The search covers 11 crystals that contain gallium, of which one with a band gap of 1.8 eV, to within 0.1 eV, is required. Each candidate is calculated individually with r2SCAN+D3(BJ) in the unnamed code.

Previous calculations supply the following values of the mean nearest-neighbour distance for the candidates.

| candidate | structure | mean nearest-neighbour distance (Å) |
|---|---|---|
| GaCuTe2 | I-42d | 2.573 |
| Ga3InS4 | P3m1 | 2.378 |
| GaInSe2 | R3m | 2.554 |
| Ga4Se3S3 | P2/m | 2.434 |
| Ga4Se3S | P3m1 | 2.419 |
| ZnGa2SiO6 | I4/m | 1.795 |
| GaInS3 | R-3 | 2.435 |
| GaAlN2 | P3m1 | 1.900 |
| GaInP2 | P3m1 | 2.403 |
| AlGaTe5 | Cm | 2.661 |
| AlGa2P3 | Imm2 | 2.353 |

Previous results for crystals that contain gallium indicate that the band gap is mostly smaller where the mean nearest-neighbour distance is larger. This relation informs the selection.

The first candidate is AlGaTe5, for which the band gap comes out as 0.8 eV. This result is too low, so a crystal with a smaller mean nearest-neighbour distance is taken next: AlGa2P3, with a mean nearest-neighbour distance of 2.353 Å. It gives 1.9 eV. AlGa2P3, at 1.9 eV, satisfies the target of 1.8 eV, so no further candidates need be calculated.